Determination of the biaxial strain in the (0001) plane that yields a target minimum direct gap in RbLaAsCl (R3m)

At which biaxial strain in the (0001) plane does the minimum direct gap of RbLaAsCl (R3m) attain 1.793 eV, within a tolerance of 0.006 eV? This question is addressed by PBE+D3(BJ) calculations in CP2K. The set of settings at which runs were possible comprises -1, -0.5, 0, +0.5 and +1 % and no others.

A first calculation is made at 0 %, giving 1.836 eV. Because the value is too high and one run alone does not reveal which way to proceed, a second calculation at −1 % is carried out. It returns 1.781 eV. As the target falls between the values at −1 % and 0 %, the next calculation is performed at −0.5 %, returning 1.809 eV. No available setting meets the target of 1.793 eV within the tolerance. The adjacent settings −1 % and −0.5 % bracket it, and the nearer result is that of −1 %, namely 1.781 eV. A straight line between the two results would reach the target near −0.79 %.